### Finding the pressure that gives HfSe2 (CdI2 type) a chosen minimum direct gap

To find the pressure at which HfSe2 (CdI2 type) has a minimum direct gap of 1.69 eV within 0.02 eV, runs at several settings are calculated with r2SCAN+D3(BJ) in VASP 6.6.1. Calculations are available only at 0, 1, 2, 3 and 4 GPa.

A first run at 0 GPa yields 1.79 eV. At the first setting, which lies at the edge of the range, the value was too high. The search continues on the only side left, with 2 GPa, and the result is 1.60 eV. A linear estimate from the two latest runs gives about 1.1 GPa. Running at 1 GPa, the closest available setting, yields 1.69 eV. The target is reached within the tolerance, and the search finishes here.

Each of the runs described so far appears in the table below, in the order in which it was carried out.

| pressure (GPa) | minimum direct gap (eV) |
|---|---|
| 0 | 1.79 |
| 2 | 1.60 |
| 1 | 1.69 |